The task is to find, among 12 films with (11-20) faces that contain germanium, a crystal with an electron affinity of 3.12 eV, to within 0.05 eV. Each candidate is calculated separately with PBE in SIESTA. A different method, PBEsol, was used to relax the structures first. The band gap of each candidate has been calculated before. These results are collected below.

| candidate | crystal structure | film | band gap (eV) |
|---|---|---|---|
| GeSn(11-20) | P3m1 | 6.5 Å, H-capped | 1.070 |
| SnGeSiC(11-20) | R3m | 3.7 Å | 0.836 |
| Si2GeC(11-20) | P3m1 | 8.6 Å | 0.000 |
| Ge(11-20) | P6_3/mmc | 10.0 Å, H-capped | 1.323 |
| Si3Ge2C(11-20) | P3m1 | 3.6 Å | 0.533 |
| Si2Ge3Sn(11-20) | P3m1 | 8.1 Å, H-capped | 1.301 |
| MgTiAu2Ge2(11-20) | R3m | 4.3 Å | 0.245 |
| Ge2Sn3C(11-20) | P3m1 | 4.1 Å | 0.415 |
| Si2GeSnC2(11-20) | P3m1 | 5.2 Å | 0.000 |
| Ge3C(11-20) | R3m | 3.6 Å | 0.479 |
| GeSn2C(11-20) | R3m | 3.9 Å | 0.528 |
| SiGe2Sn(11-20) | R3m | 6.2 Å, H-capped | 1.435 |

Earlier results for films with (11-20) faces that contain germanium show that those with a larger band gap mostly have a smaller electron affinity. We use this to guide the choice.

We start the search with Ge2Sn3C(11-20) and obtain 3.97 eV.

Too high. To bring the value down, we move to a larger band gap. The next candidate is Ge(11-20) with 1.323 eV, and it gives 3.09 eV.

This is within the tolerance of the target, so this crystal is the one we were looking for.